At which thickness of a film with (100) faces does the work function of ZrCuSiAs (P4/nmm) reach 4.548 eV, within 0.010 eV? We answer this with PBE calculations in GPAW 26.7.0. Before the calculations, the structures were relaxed using PBEsol. Runs can be performed at 3.6, 5.5, 7.3 and 9.1 Å, but not at any intermediate setting.

A first run at 9.1 Å gives 4.474 eV. A value that is too low at an end setting leaves only one direction open. Moving that way, we try 7.3 Å next and find 4.513 eV. The last step went the right way but not far enough, so we go on to 5.5 Å, which gives 4.543 eV. This is within the tolerance, so the search ends here after three runs.